The band gap of SnO (single layer) as a function of biaxial strain in its plane, with a search for a target value

Using LDA in CP2K 2026.2, I searched for the biaxial strain in its plane that gives SnO (single layer) a band gap of 2.866 eV, within 0.040 eV. Only the settings 0, +1, +2 and +4 % can be calculated here.

Starting at +2 %, I get 2.794 eV. The value is too low. With only one run the direction is unknown, so I try +1 % next, which gives 2.972 eV. No setting meets the tolerance. The target of 2.866 eV lies between the results for +1 % and +2 %, which are neighbours, but neither is close enough. The closest is +2 % with 2.794 eV, and a straight line between the two results reaches the target at about +1.6 %.